**Required biaxial strain in the (001) plane for a target in-plane stress in Al2Ru (I4/mmm)**

For Al2Ru (I4/mmm), which biaxial strain in the (001) plane gives an in-plane stress of −3.2 GPa within 0.3 GPa? Calculations with PBEsol in Quantum ESPRESSO answer this. The calculations cover -1, -0.5, +0.5 and +1 %. No other settings are available.

We begin at +0.5 % and get 1.7 GPa. Current result: too high. From physics, more stretching needs more tensile stress. So the search moves to −0.5 %. Result: −1.7 GPa. A linear estimate puts the target near −0.94 %. The run at −1 %, the nearest available, gives −3.4 GPa. The target was −3.2 GPa. This result is within the tolerance, so the search stops.